Which pressure brings the lattice parameter c of CuAg2Sn (P3m1) to 8.884 Å, within 0.010 Å? Calculations with PBE, carried out in VASP, settle this. Calculations can be run only at the settings 0, 2.5, 5 and 10 GPa.

We begin at 2.5 GPa. The result is 8.953 Å.

At this stage the value is too high. Because pressure usually shortens the lattice parameters, the search moves to 5 GPa. The result is 8.891 Å. With this result the target is met within the tolerance. In total the search took two runs.